**Finding a chosen density among crystals of space group Ccce**

The target is a density of 3.5 g/cm³, within 0.2 g/cm³. There are 9 crystals of space group Ccce to choose from. Candidates are calculated one by one, using PBE in VASP 6.6.1. No calculation is needed for the mean atomic mass. It is known for every candidate, as listed.

| candidate | mean atomic mass (u) |
|---|---|
| AlAs4 | 65 |
| B | 11 |
| TmI4 | 135 |
| Mg4Se | 35 |
| ZrH4 | 19 |
| Ge | 73 |
| W2Mo | 155 |
| WSi4 | 59 |
| C | 12 |

For crystals of space group Ccce, earlier results link two properties. When the mean atomic mass is higher, the density is mostly higher. The search follows this trend.

The first calculation is for B. It gives a density of 2.7 g/cm³. The result is below the target. A crystal with a higher mean atomic mass is needed. ZrH4 has a mean atomic mass of 19 u, and it gives 3.4 g/cm³. This is the crystal we were looking for.